**Finding the biaxial strain in the (001) plane that gives Ag3Sn (Pmmn) the wanted density**

We want to find the biaxial strain in the (001) plane at which Ag3Sn (Pmmn) has a density of 9.85 g/cm³, give or take 0.02 g/cm³. To find it, we run SCAN+rVV10 in VASP. Runs exist for -2, -1, 0, +1 and +2 %. Those are the only settings we can pick from.

The first run, at 0 %, gives 10.02 g/cm³. The value so far is too high. We know that stretching a crystal usually lowers its density, so the next setting should lie on the side that corrects this. That points to +2 %, which gives 9.84 g/cm³. That meets the target of 9.85 g/cm³ within the tolerance. The search took two runs in total. An interpolation between the runs puts an exact 9.85 g/cm³ at roughly +1.89 %.